Which of 8 films with (10-10) faces that contain tellurium has a minimum direct gap of 1.6 eV, within 0.1 eV? To find out, the minimum direct gap is calculated for one candidate at a time with r2SCAN in VASP.

Before the search begins, it helps to recall the mean nearest-neighbour distance of each candidate, which earlier calculations have already provided. These values are given in the following table.

```
candidate,crystal structure,film,mean nearest-neighbour distance (Å)
MgTe(10-10),NiAs type,7.2 Å,2.916
ZnTe(10-10),P6_3mc,3.7 Å,2.569
Pb6Te5Se(10-10),P-3m1,7.8 Å,3.009
CdTe(10-10),wurtzite,15.8 Å,2.803
NaLaTe2(10-10),R-3m,6.6 Å,3.058
HgTe(10-10),wurtzite,15.9 Å,2.807
Cd3TeSe2(10-10),P6_3mc,3.8 Å,2.618
Mg3Zn2CdTe6(10-10),P31m,6.7 Å,2.658
```

For films with (10-10) faces that contain tellurium, earlier results suggest that the mean nearest-neighbour distance and the minimum direct gap tend to move in opposite directions: a larger mean nearest-neighbour distance mostly comes with a smaller minimum direct gap. This guides the choice of candidates. For the first candidate, ZnTe(10-10), the minimum direct gap is found to be 2.4 eV. Because the last value is too high, the next candidate should have a larger mean nearest-neighbour distance. CdTe(10-10), at 2.803 Å, is chosen and yields 1.6 eV. Because this result meets the target of 1.6 eV within the tolerance, this crystal is the one the search was after.